## Finding the biaxial strain in the (100) plane that gives Al8Co3Ir5 (Amm2) a chosen mean nearest-neighbour distance

The biaxial strain in the (100) plane is varied for Al8Co3Ir5 (Amm2). The aim is a mean nearest-neighbour distance of 2.5328 Å, with a tolerance of 0.0008 Å. SevenNet computes each run with SevenNet-0. We can run the calculation at -1, 0, +1 and +2 %, and at no other setting.

At 0 %, the first run yields 2.5362 Å. The value so far is too high. We know that stretching a crystal usually moves its atoms apart. The next setting is therefore -1 %. It gives 2.5332 Å. That lies within the tolerance. The search took two runs.